It is asked which of 8 crystals of space group Immm has a longitudinal speed of sound of 10.326 km/s, within 0.200 km/s. The longitudinal speed of sound is calculated with PBEsol in Quantum ESPRESSO 7.5 for one candidate at a time.

The table below lists the mean nearest-neighbour distance of the candidates, as obtained in earlier calculations.

```
candidate	mean nearest-neighbour distance (Å)
Hf2SeN2	2.248
Si3GeO8	1.779
Li2PdO2	1.949
Ba5Se4S	3.239
Sc2InN3	2.221
Sc2AlN3	2.125
FeW2B2	2.095
Sc2GaN3	2.167
```

The choice is guided by a trend seen in earlier results for crystals of space group Immm: among them, a larger mean nearest-neighbour distance mostly goes with a lower longitudinal speed of sound. The search begins with Ba5Se4S, and its longitudinal speed of sound is found to be 3.824 km/s. The value is too low. The next candidate is therefore FeW2B2, whose mean nearest-neighbour distance is smaller, at 2.095 Å, and for which 6.681 km/s is obtained. Since the value falls short of the target, a candidate with a smaller mean nearest-neighbour distance is chosen, namely Si3GeO8 (1.779 Å). The calculation yields 10.443 km/s. The result lies within the tolerance of the target, so this is the crystal that was looked for, and the search is concluded after three runs.